For MgMoN2 (P6_3/mmc), we vary the biaxial strain in the (0001) plane until the mean nearest-neighbour distance matches 2.102 Å within 0.002 Å. All runs use PBEsol in VASP. The available settings are limited to -1.5, 0, +1.5 and +3 %.

A first run at 0 % gives a value of 2.118 Å.

So far the result is too high. From physics, stretching a crystal usually moves its atoms apart. This points to -1.5 %, and the run gives 2.103 Å.

The search therefore ends after two runs, since the result falls within the tolerance.